**Search of crystals that contain silicon for a set value of maximum atomic spin moment**

Calculations with PBE+U in VASP are used to find, among 12 crystals that contain silicon, one whose maximum atomic spin moment is 4.4 μB within 0.2 μB. Candidates are taken one at a time. The following table lists the volume per atom of the candidates, drawn from calculations carried out earlier.

```json
[
  {"candidate": "ZnNiSi2O6", "structure": "C2/c", "volume per atom (Å³)": 11.23},
  {"candidate": "CrCuSi2O6", "structure": "C222", "volume per atom (Å³)": 14.64},
  {"candidate": "Ba2CrSi2O8", "structure": "Pba2", "volume per atom (Å³)": 14.94},
  {"candidate": "FeAgSiO4", "structure": "Pnma", "volume per atom (Å³)": 11.87},
  {"candidate": "K2Fe2Si2O7", "structure": "P-31m", "volume per atom (Å³)": 12.07},
  {"candidate": "KFeSiO4", "structure": "Pna2_1", "volume per atom (Å³)": 16.06},
  {"candidate": "CsCoSi3O8", "structure": "C2", "volume per atom (Å³)": 16.08},
  {"candidate": "Ba3Cr2Si4O14", "structure": "C2", "volume per atom (Å³)": 13.69},
  {"candidate": "Gd3Ni4Si4", "structure": "Immm", "volume per atom (Å³)": 16.43},
  {"candidate": "Eu2LuRh3Si8", "structure": "Immm", "volume per atom (Å³)": 17.00},
  {"candidate": "Ba3V2Si4O14", "structure": "C2", "volume per atom (Å³)": 13.91},
  {"candidate": "Li5VSi2O8", "structure": "C2", "volume per atom (Å³)": 10.92}
]
```

The choice is guided by earlier results for crystals that contain silicon: within that group, those with a larger volume per atom mostly show a larger maximum atomic spin moment. The first candidate is Ba3V2Si4O14, with a maximum atomic spin moment of 2.0 μB. Too low, so the search moves to a larger volume per atom. Eu2LuRh3Si8, at 17.00 Å³, yields 6.7 μB. On a straight line through the two latest results, the target corresponds to a volume per atom of about 15.49 Å³. Among the remaining candidates Ba2CrSi2O8 is nearest, with 14.94 Å³. Its value is 2.1 μB. A linear estimate from the last two results places the target at a volume per atom of about 15.97 Å³. The nearest remaining candidate is KFeSiO4, at 16.06 Å³, which yields 4.3 μB. The search therefore ends here, after four runs, with this crystal as the answer.